The effective electron mass of crystals that contain germanium and the search for a match

Which of 8 crystals that contain germanium has an effective electron mass of 1.08 mₑ, within 0.03 mₑ? We calculate the effective electron mass for one candidate at a time, with rev-vdW-DF2 in VASP.

Past calculations have worked out the band gap for each of these crystals. The table below collects them.

| candidate | structure | band gap (eV) |
|---|---|---|
| Ge2BrN | Pmn2_1 | 0.87 |
| Ge3SnSe4 | P-1 | 0.66 |
| Ge3Pb5O8 | Cm | 0.76 |
| Mg2CdGeO4 | P4mm | 0.40 |
| Ge3SO6 | P2_1/m | 3.00 |
| Ti2GePbO6 | P4mm | 1.47 |
| Zn2GeO3 | P3m1 | 0.70 |
| SiGeS4 | I4_1/a | 0.93 |

A rule of thumb guides the next pick. In earlier results for crystals that contain germanium, those with a larger band gap mostly have a larger effective electron mass.

For Mg2CdGeO4, the first candidate, the effective electron mass is 0.52 mₑ.

The result is below the target. We turn to a crystal with a larger band gap: Ti2GePbO6, at 1.47 eV. Its result is 1.06 mₑ.

This is the crystal the search was looking for.